The search covers 9 crystals that contain carbon for a longitudinal speed of sound of 9.597 km/s ± 0.070 km/s. Each candidate is calculated separately with PET-OMat-S in UPET. Known mean atomic mass for all candidates is listed below.

<table>
<tr><th>candidate</th><th>structure</th><th>mean atomic mass (u)</th></tr>
<tr><td>Ni3Pd3C2</td><td>C2</td><td>64.9</td></tr>
<tr><td>TaNb2C3</td><td>P-3m1</td><td>67.1</td></tr>
<tr><td>LaYNi2C4</td><td>Pmm2</td><td>49.2</td></tr>
<tr><td>Ti4AlPbC2</td><td>P-6m2</td><td>56.2</td></tr>
<tr><td>HfTiC2</td><td>C2/m</td><td>62.6</td></tr>
<tr><td>Hf2NbCN2</td><td>P3m1</td><td>81.7</td></tr>
<tr><td>Ti2VCN2</td><td>I4/mmm</td><td>31.1</td></tr>
<tr><td>Ta6CN2</td><td>P-31c</td><td>125.1</td></tr>
<tr><td>TiTaCN</td><td>Pmm2</td><td>63.7</td></tr>
</table>

Earlier results for crystals that contain carbon mostly pair a higher mean atomic mass with a lower longitudinal speed of sound. The next candidate is chosen on that basis.

First run: TaNb2C3, giving 7.242 km/s. The result is below target. Next is Ti2VCN2, with a lower mean atomic mass of 31.1 u, giving 9.563 km/s. That meets the target within the tolerance. This crystal is the one sought, and the search ends here.